**Finding the crystal among crystals of space group P3_121 with the wanted minimum direct gap**

This search goes through 9 crystals of space group P3_121 looking for a minimum direct gap of 2.5 eV, within 0.2 eV. We run r2SCAN in GPAW on one candidate at a time.

From previous calculations we know the volume per atom for every candidate. Here they are:

```
candidate,volume per atom (Å³)
GeSe2,27.322
SiO2,12.667
B2S3,18.224
B2O3,9.081
CdF2,12.861
S,26.883
AlPO4,12.911
B2Se3,21.993
TiO2,19.714
```

We lean on earlier results for crystals of space group P3_121, in which a larger volume per atom mostly goes together with a smaller minimum direct gap.

1. The search opens with CdF2. Its minimum direct gap is 2.9 eV.
2. Too high. Going to a larger volume per atom, we tried AlPO4 (12.911 Å³) and got 6.6 eV.
3. With AlPO4, the value went the wrong way. So the volume per atom is only part of the picture, and we continue. To bring the value down to the target, we chose a crystal with a larger volume per atom, namely S at 26.883 Å³. The result is 2.6 eV.

This is the one we were looking for, found after three runs.